LiGaS2 (I-42d): finding the share of S replaced by Se that gives a chosen formation energy

The task is to find the share of S replaced by Se that gives LiGaS2 (I-42d) a formation energy of -0.9154 eV/atom, to within 0.0080 eV/atom. The formation energy is calculated with WC in GPAW. Only the settings 0, 25, 50, 75 and 100 % can be computed.

Starting at 0 %, we obtain -1.0336 eV/atom.
With the first run at the edge of the range and its value too low, one side of the range is closed. The next run is at 25 %. Its value is -0.9937 eV/atom.
A linear estimate from the last two runs puts the target near 74 %. We run at 75 %, the closest available setting, and obtain -0.9191 eV/atom.
The result falls within the tolerance around the target. The search is complete after three runs.